## Finding the biaxial strain in the (001) plane that gives Ba2HfTiO6 (P4/mmm) a chosen volume per atom

Task: find the biaxial strain in the (001) plane at which Ba2HfTiO6 (P4/mmm) has a volume per atom of 13.843 Å³, give or take 0.020 Å³. Each run uses PBEsol in GPAW 26.7.0. The available settings are -0.75, 0, +0.75 and +1.5 %. No others can be run.

To begin, we take -0.75 %. This yields 13.400 Å³. The current value is too low. It is known that stretching a crystal usually gives it more volume. This points towards +0.75 %, which gives 13.691 Å³. Fit a straight line to the last two points. It meets the target at about +1.53 %. So the next run is at +1.5 %, the nearest setting, and gives 13.840 Å³. The result falls within the tolerance. No further runs are needed.